# Screening of crystals of space group Cm for a given formation energy

Which of 14 crystals of space group Cm has a formation energy of -0.6740 eV/atom, within 0.0500 eV/atom? Candidates are run in turn with SevenNet-0 in SevenNet 0.13.0.

Values of mean atomic mass, available for all candidates, are given in the following table.

| candidate | mean atomic mass (u) |
|---|---|
| AlGaIn2AsP3 | 61.8 |
| Cd2Pb3Te4Se | 143.6 |
| HfTi2GeO8 | 39.6 |
| VMn3In2B4 | 48.9 |
| Al2GaInN4 | 36.8 |
| Zn2Ga2CdGeO8 | 41.7 |
| Cd4TeSeS2 | 90.0 |
| Cd2PbTe2Se | 127.7 |
| Ga5Sb2AsP2 | 72.9 |
| AlGa3S6 | 42.9 |
| Al4SbAs2P | 51.3 |
| HfTa5Si3C3 | 100.3 |
| AlGa3As2P2 | 56.0 |
| Al8SbP7 | 34.7 |

Guiding rule, from earlier results for crystals of space group Cm: the mean atomic mass and the formation energy mostly rise together, so a higher mean atomic mass points to a higher formation energy.

1. The first candidate is Cd2PbTe2Se. Its formation energy comes out as -0.4650 eV/atom.
2. Above target. The next candidate, Cd4TeSeS2, has a lower mean atomic mass of 90.0 u and returns -0.5780 eV/atom.
3. A straight line through the two latest points meets the target near a mean atomic mass of 58.0 u, so AlGa3As2P2 (56.0 u) is chosen. Result: -0.4338 eV/atom.
4. AlGa3As2P2 deviates from the expected trend: its value moved away from the target. Mean atomic mass alone does not determine the outcome. Continuing. Since the result is above target, AlGa3S6 is chosen for its lower mean atomic mass of 42.9 u. It gives -0.7003 eV/atom.

This crystal meets the target, and no further candidates need to be checked.